The task was to find, among 8 crystals of space group P3m1, one whose effective electron mass was 0.401 mₑ within 0.010 mₑ. Candidates were calculated one at a time with rev-vdW-DF2 in CP2K 2026.2. Structural relaxation had been done separately, with r2SCAN.

Earlier calculations had given the band gap for every candidate, as listed below.

| candidate | band gap (eV) |
|---|---|
| SiC | 2.12 |
| Al5BN6 | 4.23 |
| Mg4SiGeO8 | 4.00 |
| MgZnSeS | 1.77 |
| AlGa4BN6 | 2.41 |
| Zn3Te2Se | 0.42 |
| SnC | 1.67 |
| Sc5BN6 | 1.48 |

The choice was guided by earlier results for crystals of space group P3m1: a larger band gap mostly went with a larger effective electron mass.

First, Sc5BN6 was calculated and gave 0.359 mₑ. Since the result was too low, we chose MgZnSeS, with a larger band gap of 1.77 eV. It gave 0.171 mₑ. Against the rule, the result for MgZnSeS was further from the target. Factors other than the band gap played a part, and the search went on. To bring the value up, we picked Mg4SiGeO8, with a larger band gap of 4.00 eV, and obtained 0.405 mₑ. It met the target of 0.401 mₑ, so no further crystals were examined.